Which of the single layers has the required electron affinity?

The task is to find, among 14 single layers, a crystal whose electron affinity is 3.60 eV within 0.10 eV. Each candidate is calculated in turn with PBE0@PBE, using GPAW 26.7.0. It should be borne in mind that the atomic positions and cell shapes come from a prior relaxation with PBEsol. From earlier calculations, the band gap of each candidate is already known, as listed below.

| candidate | band gap (eV) |
|---|---|
| CdCl2 | 6.17 |
| PtSnSeS3 | 2.45 |
| NaInI4 | 3.12 |
| In12TeSe10S | 3.14 |
| BN | 6.32 |
| PbBr2 | 4.33 |
| HfPtSe4 | 1.29 |
| InCl3 | 6.19 |
| YCl3 | 7.54 |
| Ga5In3Se8 | 3.31 |
| SiGeP2 | 3.12 |
| CaHI | 5.79 |
| WS2 | 3.13 |
| GaN | 4.34 |

Earlier results for single layers show that those with a larger band gap mostly have a smaller electron affinity. We use this to guide the choice. Take InCl3 first. Its calculated electron affinity is 3.39 eV. That is too low, so we turn to a crystal with a smaller band gap: CaHI, whose band gap is 5.79 eV. It gives 1.69 eV. Contrary to the rule of thumb, CaHI takes us further from the target. Clearly the band gap does not settle the matter alone, and we continue. To bring the value up, we move to PtSnSeS3, whose band gap of 2.45 eV is smaller. Its result is 4.22 eV. A linear estimate from the last two results points to a band gap of roughly 3.27 eV. Among those not yet tried, Ga5In3Se8 lies nearest with 3.31 eV, and we obtain 3.43 eV. Since the value is too low, we choose NaInI4, with a smaller band gap of 3.12 eV, and obtain 4.19 eV. Too high, so a larger band gap is wanted. We take In12TeSe10S (3.14 eV), which yields 3.57 eV. So this is the crystal we were seeking, and no further candidates need be examined.